We need the pressure that brings the lattice parameter b of Na2GeO3 (Cmc2_1) to 5.734 Å, within 0.020 Å. Runs are made with LDA in CP2K 2026.2. Results can be obtained only for 0, 5, 10 and 15 GPa.

Run 1 at 0 GPa gives 6.140 Å.

It is known that pressure usually shortens the lattice parameters. The value is too high, so 10 GPa is the next setting. It gives 5.905 Å.

A linear estimate puts the target near 17.3 GPa. The run at 15 GPa, the nearest available, gives 5.731 Å.

The target was 5.734 Å. This result is within the tolerance, so the search stops.